# Finding the biaxial strain in the (001) plane that gives Co3Cu3Sn2 (Amm2) a wanted density

Question: what biaxial strain in the (001) plane gives Co3Cu3Sn2 (Amm2) a density of 9.487 g/cm³, within 0.010 g/cm³? Runs at several settings with SevenNet-l3i5 in SevenNet 0.13.0 answer it. Possible runs are restricted to the settings -4.5, -3, -1.5 and 0 %.

At 0 % the result is 9.258 g/cm³. So far the result is too low. From physics we know that stretching a crystal usually lowers its density. Following that, the next run is at -3 %, which gives 9.438 g/cm³. A linear estimate through the two latest runs points to about -3.8 %. Taking the nearest setting, -4.5 %, we obtain 9.487 g/cm³. Since this lies within the tolerance, the setting is accepted and the search ends.

Below is the full list of runs, in the same order as they were made.

| strain (%) | density (g/cm³) |
|---|---|
| 0 | 9.258 |
| -3 | 9.438 |
| -4.5 | 9.487 |